Here the question is which of 9 crystals of space group P4/mmm that contain silver reaches a density of states near the Fermi level of 0.293 states/eV per atom, give or take 0.010 states/eV per atom. The density of states near the Fermi level is computed for one candidate at a time, with r2SCAN in VASP. The atomic positions and cell shapes had already been relaxed with PBE, not with the method used for these calculations. For all candidates, the mean atomic mass is known in advance:

\begin{tabular}{lr}
\hline
candidate & mean atomic mass (u) \\
\hline
Ga2Ag & 82.4 \\
Ag3SeS2 & 77.8 \\
Al4CuAg & 46.6 \\
AgPtRu4 & 117.9 \\
In4AgPt & 127.0 \\
Zn2CuAg & 75.5 \\
In2AgSn & 114.1 \\
Al2CuAg & 56.3 \\
MnAl2Ag & 54.2 \\
\hline
\end{tabular}

The choice is guided by earlier results for crystals of space group P4/mmm that contain silver, in which a higher mean atomic mass mostly goes with a higher density of states near the Fermi level.

First, In4AgPt is calculated, with a result of 0.389 states/eV per atom. The value is too high. AgPtRu4, whose mean atomic mass is lower at 117.9 u, comes next and gives 1.184 states/eV per atom. This goes against the rule: AgPtRu4 is further from the target, not closer. The mean atomic mass evidently does not decide everything, and the search goes on. Since the result is above the target, the next candidate should have a lower mean atomic mass. We choose MnAl2Ag (54.2 u), which gives 0.363 states/eV per atom. From a straight line through the two most recent results, the target corresponds to a mean atomic mass of about 48.8 u. The closest remaining crystal is Al4CuAg (46.6 u), with a result of 0.287 states/eV per atom. This crystal therefore meets the target of 0.293 states/eV per atom, and the search is complete.